## Finding the pressure that gives SrBiSbO6 (P312) a target lattice parameter c

For SrBiSbO6 (P312), the pressure is sought at which the lattice parameter c comes to 4.8050 Å (within 0.0300 Å). Calculations with PBEsol in VASP 6.6.1 were used for this. Calculations can be carried out at 0, 5, 10, 15 and 20 GPa only.

The initial run was done at 0 GPa and yields 5.3566 Å. The value so far is too high. Since pressure usually shortens the lattice parameters, the next run uses 10 GPa, which gives 4.9647 Å. From a straight line through the two most recent results, the target should be met near 14.1 GPa. The run was made at 15 GPa, the nearest possible setting, giving 4.8147 Å. With this, the tolerance is satisfied and the search was stopped.

The runs are summarized in the following table, in chronological order.

```
pressure (GPa)   c (Å)
0               5.3566
10              4.9647
15              4.8147
```